### Finding the biaxial strain in its plane that gives BiSb3Te2Se4 (single layer) the wanted ionisation energy

So here's the problem: for BiSb3Te2Se4 (single layer), what biaxial strain in its plane gives an ionisation energy of 5.913 eV, to within 0.009 eV? We'll work it out with HSE06@PBE calculations in GPAW 26.7.0. The structures weren't relaxed again. They had been relaxed with PBE before. Runs exist for -1.6, -0.8, 0, +0.8 and +1.6 %. Those are the only settings we can pick from.

So first we try 0 %. That gives 5.864 eV. We're below the target, and from one run we can't see which way to go. The next run, at -1.6 %, gives 5.763 eV.

A linear estimate from the last two points puts the target near +0.78 %. So we go to +0.8 %, the closest available setting, and get 5.909 eV. This result is within the tolerance, which ends the search.